At which strain along [010] under uniaxial stress does the transverse strain of Ba4Ti3O10 (Cmce) come to -0.39 %, within 0.04 %? We answer this with MACE-MPA-0 calculations in MACE 0.3.16. Calculations are available only at -2.4, -1.2, +1.2 and +2.4 %.

A first run at -1.2 % returns 0.23 %. It is known that a crystal that is stretched in one direction usually shrinks across it. As the result was too high, the search moved to +2.4 % and obtained -0.39 %. The target of -0.39 % is thus met within the tolerance, and the search stops here.